We sought, among 8 crystals of space group P3m1 that contain sulfur, one with a Grüneisen parameter of 0.46, within 0.02. The Grüneisen parameter was calculated for one candidate at a time, using PET-OMAD-S in UPET.

As a starting point, the following table gives the shear modulus of each candidate from earlier calculations.

| candidate | shear modulus (GPa) |
|---|---|
| MgCd2S3 | 16.6 |
| MgZnSeS | 21.3 |
| MgHgS2 | 14.8 |
| Mg2HgS3 | 16.0 |
| Zn2CdTeS2 | 22.5 |
| LuCuS2 | 19.7 |
| MgZn2S3 | 25.9 |
| Zn2BeS3 | 39.2 |

Earlier results for crystals of space group P3m1 that contain sulfur show that those with a higher shear modulus mostly have a larger Grüneisen parameter, and this trend guided the choice of candidates.

With LuCuS2 as the first candidate, the Grüneisen parameter is 0.88. Being too high, the value calls for a lower shear modulus. For MgHgS2, with 14.8 GPa, the result is 0.43. From the last two results, a straight line meets the target at a shear modulus of roughly 15.1 GPa. Among those left, Mg2HgS3 is nearest with 16.0 GPa, and its result is 0.27. Contrary to expectation, Mg2HgS3 brought the result further away. Other factors besides the shear modulus play a role, and the search goes on. With the value below the target, we turned to MgCd2S3, whose shear modulus is higher at 16.6 GPa, giving 0.45. Accordingly, this is the crystal being sought, found after four runs.